Screening crystals that contain lead by minimum direct gap

The search covers 11 crystals that contain lead. The goal is a minimum direct gap within 0.06 eV of 0.97 eV, computed with LDA in GPAW 26.7.0 for one candidate after another.

Earlier calculations give the mean nearest-neighbour distance of each candidate:

```
candidate,structure,mean nearest-neighbour distance (Å)
GePbTe2,R3m,2.99
ZrHfPb2O6,P4/mmm,2.21
CaTi2PbO6,I-42m,2.05
PbTiO3,Amm2,1.97
RbNaPb2Br6,P4/mmm,3.11
BaZr2PbO6,P4/mmm,2.22
Pb4Se3S,Imm2,2.89
ZnPbTeSe,P3m1,2.62
MgPbSeS,P-6m2,2.77
ZrTiPb2O6,Pmm2,2.02
MgPbO2,P4mm,2.07
```

In earlier results on crystals that contain lead, the minimum direct gap was mostly smaller for those with a larger mean nearest-neighbour distance. This trend guides the choice.

For MgPbO2, the first candidate, the calculated minimum direct gap is 2.32 eV.

To bring the value down, the next choice has a larger mean nearest-neighbour distance: MgPbSeS, with 2.77 Å, giving 0.81 eV.

By a linear estimate, the target corresponds to a mean nearest-neighbour distance of about 2.70 Å. The next candidate is ZnPbTeSe, nearest at 2.62 Å, which gives 0.96 eV.

This is the crystal the search was looking for. It took three runs.